**Finding the pressure at which AlIr (CsCl type) reaches a target Fermi velocity**

At which pressure does the Fermi velocity of AlIr (CsCl type) reach 4.667 ×10⁵ m/s, within 0.020 ×10⁵ m/s? This question is answered by calculations with PBEsol in Quantum ESPRESSO 7.5. Calculations can be carried out only at the following settings: 0, 2.5, 5 and 10 GPa.

Starting at 0 GPa, the value comes out as 4.586 ×10⁵ m/s. An extreme setting was tried first. Its result falls short of the target, which leaves settings on one side only. Next: 5 GPa, with 4.770 ×10⁵ m/s. A linear estimate from the last two runs places the target near 2.2 GPa. We therefore run at 2.5 GPa, the closest setting available, and obtain 4.679 ×10⁵ m/s. Since this is within the tolerance, the search is complete.

The following table records each of the preceding runs, arranged in the order in which they were made.

| pressure (GPa) | mean Fermi velocity (×10⁵ m/s) |
|---|---|
| 0 | 4.586 |
| 5 | 4.770 |
| 2.5 | 4.679 |